Calculations at the PBE level in GPAW 26.7.0 are used here to find at which thickness of a film with (010) faces the minimum direct gap of MgGeN2 (Pna2_1) equals 2.069 eV, within 0.006 eV. At present, the calculations can be carried out at 6.7, 10, 13.3 and 16.6 Å only.

Starting at 10 Å, the calculation gives 2.105 eV. The result lies above the target. To find out which way to move, a second run is made at 6.7 Å, giving 2.068 eV. Being within the tolerance, this result concludes the search.